The aim is to find the biaxial strain in the (100) plane at which the density of Zr4HfN5 (I4/m) reaches 8.147 g/cm³, within 0.020 g/cm³, using MACE-MPA-0 calculations in MACE. At present, the calculations can be carried out at 0, +1.2, +2.4 and +3.6 % only.

Starting at 0 %, the calculation gives 8.400 g/cm³.

Our value at this stage is too high, and stretching a crystal usually lowers its density. The next setting is therefore +1.2 %, with a result of 8.268 g/cm³.

The linear estimate through the last two points is about +2.3 %. At +2.4 %, the nearest setting available, the result is 8.135 g/cm³.

Here the result falls within the tolerance around the target 8.147 g/cm³, and the search ends.